# Among crystals that contain magnesium: a crystal with a specified density

This brief searches 12 crystals that contain magnesium for a density of 4.984 g/cm³ within 0.100 g/cm³. Candidates are calculated one by one with PBEsol in VASP.

The candidates are listed below with their mean atomic mass, which is already known.

```
candidate    structure  mean atomic mass (u)
K4Mg4SbP3         I4mm                    39
KMg4As2P        P4/mmm                    40
Mg2TeSe             Cm                    64
Rb2BaMgP2O8      P-3m1                    37
Mg2ZnCd4Se7        R3m                    80
Mg3ZnS4          P-43m                    33
MgZn2SnO4         P3m1                    42
Mg2CdS3          I-4m2                    43
MgCdF4            Cmmm                    35
SrMgCuSb2         P3m1                    84
MgZn3Te2Se2         C2                    79
Mg2Bi             Amm2                    86
```

Earlier results suggest that, within crystals that contain magnesium, the density is mostly higher where the mean atomic mass is higher. This informs the next choice.

The first candidate is KMg4As2P, with a density of 2.708 g/cm³.

Too low, so the search moves to a higher mean atomic mass and takes Mg2ZnCd4Se7, with 80 u. The result is 4.947 g/cm³.

The search ends with Mg2ZnCd4Se7: 4.947 g/cm³, within tolerance, after two runs.